At which biaxial strain in the (0001) plane does the minimum direct gap of ScGaInN3 (P3m1) reach 1.71 eV, within 0.01 eV? Calculations with PBEsol in VASP 6.6.1 answer this. The choice of setting is restricted to 0, +0.75, +1.5 and +2.25 %.

The search begins at 0 %, giving 1.75 eV. The first run used an extreme setting and gave a value that is too high, which leaves settings on one side only. The next is +1.5 %, giving 1.66 eV. A linear estimate from the last two runs puts the target near +0.67 %. The closest setting available is +0.75 %, which gives 1.71 eV. The result is within the tolerance, so the search stops here, after three runs.